Among 12 sheets that contain chlorine, we look for a minimum direct gap of 2.491 eV. Anything within 0.100 eV will do. The minimum direct gap comes from PBE calculations in VASP 6.6.1, done for one candidate after another. Before we start, here is the mean nearest-neighbour distance of each candidate, taken from earlier calculations.

```
candidate	mean nearest-neighbour distance (Å)
Hg2Br3Cl	2.445
HfNCl	2.330
Ge2NCl	2.132
CuAuCl2O4	1.734
Cd2Br3Cl	2.763
MgCdCl4	2.565
Co2Br3Cl3	2.314
CdHgCl4	2.686
YInS2Cl2	2.526
YInSe2Cl2	2.595
Mg2Br3Cl	2.626
Zn2Br3Cl	2.579
```

Among sheets that contain chlorine, a larger mean nearest-neighbour distance mostly goes with a larger minimum direct gap. This guides our choice. We start with Hg2Br3Cl. The result is 2.999 eV. Too high, so the next pick has a smaller mean nearest-neighbour distance. That is HfNCl, at 2.330 Å, and it comes out at 2.497 eV. This crystal is the one we were looking for.